The goal is a density of 6.158 g/cm³, to within 0.200 g/cm³, among 11 crystals that contain tellurium. Candidates are calculated one after another with vdW-DF-cx in SIESTA 5.4.2. The mean atomic mass of each candidate, known beforehand, is listed below.

| candidate | structure | mean atomic mass (u) |
|---|---|---|
| Sn2TeSe | P4/mmm | 111 |
| AgBiTe2 | P4/mmm | 143 |
| BiPTe | P3m1 | 123 |
| MgTe | rock salt | 76 |
| Sc2SnTe4 | R-3m | 103 |
| PtTe | NiAs type | 161 |
| CuGeAsTe | R3m | 85 |
| Pt4Te3Se3S2 | P3m1 | 122 |
| GeTe | R3m | 100 |
| MgHg4Te5 | Imm2 | 146 |
| Ga3SbTe6 | R3m | 110 |

The mean atomic mass serves as a guide here, since earlier results for crystals that contain tellurium show that a higher mean atomic mass mostly comes with a higher density. AgBiTe2 comes first and gives 8.146 g/cm³. The result is above the target. We move to a lower mean atomic mass and take BiPTe (123 u), which gives 7.249 g/cm³. From the last two results, a linear estimate puts the target near a mean atomic mass of 99 u. The next candidate is therefore GeTe, with 100 u. It gives 5.994 g/cm³. This crystal is the one sought, and the search ends here.